Task: among 10 crystals of space group R-3m, find one with a density of states near the Fermi level of 0.516 states/eV per atom ± 0.009 states/eV per atom. Candidates are calculated one by one with optB88-vdW in CP2K. Prior to these calculations, all structures had been relaxed with r2SCAN. The mean atomic mass, already known, is listed for each candidate:

| candidate | mean atomic mass (u) |
|---|---|
| Hf2Ti2CN3 | 63.34 |
| Pt3Ru2 | 157.48 |
| Zr5Al2C3 | 54.61 |
| Hf2Nb2CN3 | 74.60 |
| Zr2Hf2CN3 | 74.18 |
| W3Mo | 161.87 |
| Hf2Mo2CN3 | 75.36 |
| Al4CuPt | 61.09 |
| NbMo3 | 95.19 |
| Zr2CN | 52.12 |

Earlier results for crystals of space group R-3m show that those with a higher mean atomic mass mostly have a higher density of states near the Fermi level. This trend, which holds for crystals of space group R-3m, was used to guide the choice. First run, Al4CuPt: density of states near the Fermi level 0.347 states/eV per atom. Since the result is too low, NbMo3 follows, its mean atomic mass being higher at 95.19 u. It gives 0.524 states/eV per atom. The crystal sought is therefore this one. No further candidates were examined.